Matching a required mean nearest-neighbour distance within crystals of three elements

Candidates are taken from 14 crystals of three elements and calculated one by one with UPET 0.3.1 at the PET-OMat-S level, until one has a mean nearest-neighbour distance within 0.0500 Å of 2.4401 Å.

Mean atomic mass is already known for each candidate:

```
candidate  structure  mean atomic mass (u)
In2GeTe4       I-4m2                   116
ScTaO4          P2/c                    48
NbMnC2          Amm2                    43
Mg2GaTl        F-43m                    81
AlCuS2           R3m                    39
MoTe2O9       P4/mmm                    41
Mn2TeS         P-6m2                    67
NiPtGe2           Pm                   100
SnC5N8           I-4                    21
La6MgIn           Cm                   122
Co10NiCu        P3m1                    59
Si3Sn3N8          R3                    39
ZrTaCu2         P4mm                   100
Zr3Ti5N4        Amm2                    47
```

Earlier results for crystals of three elements show that those with a higher mean atomic mass mostly have a larger mean nearest-neighbour distance. This guides the choice of candidates.

Mg2GaTl is calculated first. Result: 3.1028 Å. The value is too high. MoTe2O9, whose mean atomic mass is lower at 41 u, is calculated next and gives 1.9069 Å. Linear estimate from the last two results: mean atomic mass ≈ 59 u. Nearest remaining candidate: Co10NiCu (59 u), result 2.4558 Å. This is the crystal being searched for, and the search ends.